Out of 10 crystals that contain cadmium, we look for a crystal whose elastic constant C11 comes to 106 GPa, allowing 4 GPa. Its elastic constant C11 is computed candidate by candidate with PET-OMat-S in UPET 0.3.1. From earlier calculations, we know the mean nearest-neighbour distance of each candidate. The values are collected in the table below.

| candidate | mean nearest-neighbour distance (Å) |
|---|---|
| CdCu2O3 (P3m1) | 2.00 |
| CdSnAs2 (I-42d) | 2.67 |
| KCdF3 (cubic perovskite) | 2.42 |
| CdHgS2 (R3m) | 2.58 |
| Mg2CdSn (F-43m) | 3.14 |
| BeCd4Te4Se (R3m) | 2.69 |
| BeCd3O4 (I-42m) | 1.89 |
| Ca2AlCd2As (P-6) | 2.92 |
| LiCdAuSn (F-43m) | 2.96 |
| CdNiSe2 (R3m) | 2.43 |

Since earlier results for crystals that contain cadmium show that a larger mean nearest-neighbour distance mostly goes with a lower elastic constant C11, the mean nearest-neighbour distance of each candidate serves as a guide in choosing which one to try.

1. For the first candidate, LiCdAuSn, the elastic constant C11 is found to be 46 GPa.
2. Being below the target, the result points toward a smaller mean nearest-neighbour distance, so we calculate CdNiSe2 (2.43 Å) and find 73 GPa.
3. Because the last value is too low, the next candidate should have a smaller mean nearest-neighbour distance. CdCu2O3, at 2.00 Å, is chosen and yields 143 GPa.
4. Because the last value is too high, the next candidate should have a larger mean nearest-neighbour distance. KCdF3, at 2.42 Å, is chosen and yields 106 GPa.

With that, the search is over, since this crystal matches the target within the tolerance after four runs.